# A search among crystals of two elements for a given density of states near the Fermi level

We look for a crystal among 10 crystals of two elements whose density of states near the Fermi level is 0.217 states/eV per atom, to within 0.007 states/eV per atom. Each candidate is calculated in turn with PBE+D3(BJ), using VASP. Before these calculations, all structures were relaxed with PBE.

Each candidate's mean atomic mass, which is known beforehand, is given below.

```
candidate,structure,mean atomic mass (u)
LiZn,Fd-3m,36.16
Zn5Ge,R32,66.59
Si3C,P3m1,24.07
AlCu,Pmmn,45.26
ZnIn2,I4/mcm,98.34
LiAl3,Cu3Au type,21.97
LaMg,CsCl type,81.61
Hg5Sn,R32,186.94
AlAg,WC type,67.43
InAu3,Pmmn,176.43
```

Since earlier results for crystals of two elements show that a higher mean atomic mass mostly goes with a higher density of states near the Fermi level, the mean atomic mass serves as a guide in this search.

The search begins with Hg5Sn. Its calculated density of states near the Fermi level is 0.347 states/eV per atom. To bring the value down, we go to a lower mean atomic mass. The candidate InAu3, at 176.43 u, gives 0.330 states/eV per atom. Following a straight line through the last two results, the target should lie near a mean atomic mass of 106.57 u. The closest remaining candidate, ZnIn2 at 98.34 u, gives 0.393 states/eV per atom. Against expectation, the result for ZnIn2 is further off. The mean atomic mass is only a rough guide, and the search proceeds. To bring the value down, we go to a lower mean atomic mass. The candidate Zn5Ge, at 66.59 u, gives 0.222 states/eV per atom. This crystal therefore meets the requirement, which completes the search.